The aim is to find, among 12 crystals that contain iron, one with a net spin moment per atom of 1.93 μB, within 0.04 μB. Candidates are calculated one by one with PBE in GPAW. Before these calculations, each structure was relaxed with PBEsol.

The table lists the density of states near the Fermi level of each candidate, taken from earlier calculations.

| candidate | structure | DOS within 0.2 eV of the Fermi level (states/eV per atom) |
|---|---|---|
| FePt3B4 | Cm | 0.3 |
| FeNi3 | Pmmn | 0.8 |
| SrFeO2 | P4/mmm | 0.5 |
| FePt | I4_1/amd | 0.9 |
| Mn2Fe5Pt | Amm2 | 1.2 |
| FeNi | R-3m | 0.9 |
| Fe3Ge | P6_3/mmc | 0.7 |
| AlFe3Ge | Pm-3m | 1.1 |
| MnFe3N | P4/mmm | 1.1 |
| FeCo2Pd | P-6m2 | 1.1 |
| MnFeGe | P6_3/mmc | 0.8 |
| FeNi | I4_1/amd | 1.0 |

Earlier results for crystals that contain iron suggest that a higher density of states near the Fermi level usually comes with a larger net spin moment per atom. The search uses this.

First: FePt. Result: 1.63 μB. That is too low, so the next candidate has a higher density of states near the Fermi level: AlFe3Ge, at 1.1 states/eV per atom. It gives 1.17 μB. The result for AlFe3Ge moved away from the target, against the rule of thumb. So the density of states near the Fermi level is not all that counts. The search continues. Since the value is too low, Mn2Fe5Pt is tried next for its higher density of states near the Fermi level of 1.2 states/eV per atom. It gives 1.91 μB. This crystal meets the target of 1.93 μB, and the search ends after three runs.